Screening crystals that contain zinc for a target band gap

The aim is to identify which of 12 crystals that contain zinc has a band gap of 0.8 eV, within 0.1 eV. The band gap is calculated for one candidate at a time, using PBE+D3 in GPAW.

Earlier calculations provide the formation energy for every candidate, as summarised in the following table.

| candidate | structure | formation energy (eV/atom) |
|---|---|---|
| Zn3HgS4 | P-43m | −0.716 |
| ZnHg3S4 | P-43m | −0.391 |
| Zn2HgTe2Se | P3m1 | −0.361 |
| Zn4SeS3 | P-43m | −0.844 |
| MgZnPI | P3m1 | −0.508 |
| Zn5TeC2 | P-62m | 0.350 |
| MgZnBiI | P3m1 | −0.208 |
| ZnSnN2 | R3m | 0.080 |
| MgZnAsI | P3m1 | −0.466 |
| Zn3CdTe2Se2 | Cmm2 | −0.526 |
| ZnS | zinc blende | −0.899 |
| Mg3ZnO4 | P4/mmm | −2.421 |

In earlier results for crystals that contain zinc, those with a higher formation energy have mostly shown a smaller band gap. The search makes use of this relation when selecting candidates. The search begins with MgZnBiI. Its band gap is calculated to be 0.0 eV. This is too low, so a crystal with a lower formation energy is chosen next: Zn4SeS3, with a formation energy of −0.844 eV/atom. It gives 1.9 eV. The straight line through the two latest results reaches the target at a formation energy near −0.476 eV/atom. MgZnAsI, whose formation energy of −0.466 eV/atom is the closest among those left, gives 0.4 eV. A linear estimate from the two most recent results puts the target near a formation energy of −0.567 eV/atom. The nearest remaining candidate is Zn3CdTe2Se2 (−0.526 eV/atom), which yields 0.8 eV. This is the crystal that was sought, and the search concludes here.